Our goal is an ionisation energy of 4.478 eV, within 0.050 eV, and the candidates are 11 films that contain sulfur. Each is calculated separately with PBE using GPAW 26.7.0. Before the search begins, it helps to recall the mean nearest-neighbour distance of each candidate, which earlier calculations have already provided. These values are given in the following table.

| candidate | crystal structure | film | mean nearest-neighbour distance (Å) |
|---|---|---|---|
| CdHgTeS(11-20) | R3m | 4.4 Å | 2.574 |
| Zn2SeS(10-10) | P6_3mc | 3.4 Å | 2.295 |
| Li4SeS(11-20) | R-3m | 6.2 Å | 2.443 |
| Sn2SeS(100) | Pmn2_1 | 8.2 Å | 2.632 |
| Cd2SeS(11-20) | R3m | 8.6 Å | 2.538 |
| GaCuSeS(11-20) | P3m1 | 3.9 Å | 2.301 |
| PbS(001) | rock salt | 18.0 Å | 2.777 |
| BeS(110) | zinc blende | 10.3 Å | 2.071 |
| NaScTeS(11-20) | R3m | 6.0 Å | 2.643 |
| Ge4SnTe4S(010) | Cm | 4.2 Å | 2.706 |
| CdS(10-10) | wurtzite | 3.6 Å | 2.470 |

Among films that contain sulfur, a larger mean nearest-neighbour distance has mostly gone together with a lower ionisation energy in earlier results, and the search uses this to decide which candidate to try.

We start with NaScTeS(11-20), for which the calculation gives 4.646 eV. Since the value lies above the target, we turn to a crystal with a larger mean nearest-neighbour distance, namely Ge4SnTe4S(010) with 2.706 Å, and obtain 4.778 eV. With Ge4SnTe4S(010), the value moved away from the target rather than toward it. This shows that the mean nearest-neighbour distance is not the only factor, and the search goes on. Because the last value is too high, the next candidate should have a larger mean nearest-neighbour distance. PbS(001), at 2.777 Å, is chosen and yields 4.473 eV. Because this result meets the target of 4.478 eV within the tolerance, this crystal is the one the search was after.